**Search among crystals of the Cu3Au type for a specified Debye temperature**

Using UPET 0.3.1 with PET-OMat-S, the Debye temperature is calculated for candidates from 9 crystals of the Cu3Au type, one at a time, until one reaches 573.1 K within 10.0 K. For each candidate, the mean atomic mass is available in advance, as follows.

| candidate | mean atomic mass (u) |
|---|---|
| LaGa3 | 87.0 |
| MnCo3 | 57.9 |
| Pt3Sn | 176.0 |
| Fe3Ru | 67.2 |
| ZrAl3 | 43.0 |
| NbRu3 | 99.0 |
| LaPb3 | 190.1 |
| CoPt3 | 161.0 |
| ScAl3 | 31.5 |

Earlier results for crystals of the Cu3Au type show that those with a higher mean atomic mass mostly have a lower Debye temperature, and this guides the choice of candidates. A first calculation, for ZrAl3, returns 500.8 K. The result lies below the target. The next choice, ScAl3, has a lower mean atomic mass of 31.5 u and gives 568.9 K. That matches the target of 573.1 K to within tolerance, so this crystal is the one sought, found after two runs.